AlAs (zinc blende): finding the right pressure for a target minimum direct gap

We want the minimum direct gap of AlAs (zinc blende) at 3.44 eV, within 0.04 eV, and need the pressure that gets us there. Method: G0W0@PBE, program: VASP 6.6.1. Structures come from an earlier relaxation with PBEsol. The available settings are limited to 0, 2, 4 and 8 GPa, and the answer must be sought among these.

Run 1 at 2 GPa gives 3.22 eV.

Too low so far. To see which direction helps, a second run at 0 GPa: 2.99 eV.

A straight line through the last two runs hits the target at about 3.9 GPa. The nearest available setting is 4 GPa, which gives 3.43 eV.

That is within the tolerance, so the search stops here after three runs.